## Al9CuAgIr (P4mm): setting density by biaxial strain in the (001) plane

Goal: find the biaxial strain in the (001) plane at which the density of Al9CuAgIr (P4mm) reaches 5.48 g/cm³, within 0.01 g/cm³. Calculations with PBEsol in Quantum ESPRESSO 7.5. We can compute at 0, +0.75, +1.5 and +2.25 %, and at no setting in between.

First run at 0 % gives 5.57 g/cm³.
Current result: too high. Because stretching a crystal usually lowers its density, +1.5 % is the setting to try next. The run gives 5.48 g/cm³.
This result is close enough to 5.48 g/cm³, and the search ends.